We look for the strain along [1-100] under uniaxial stress at which the mean nearest-neighbour distance of GaIn3Se4 (P3m1) reaches 2.6172 Å, within 0.0006 Å, and answer this with MACE-MPA-0+D3(BJ) calculations in MACE. We restrict the search to -2, -1, 0, +1 and +2 %, since the setup allows runs at these settings only.

Our first run uses 0 % and returns 2.6162 Å. The last run leaves the value too low. It is known that stretching a crystal usually moves its atoms apart. Accordingly, the next run takes +1 %, giving 2.6176 Å. This lies within the tolerance, and the search closes after two runs. We interpolate between the runs and find that 2.6172 Å exactly corresponds to about +0.71 %.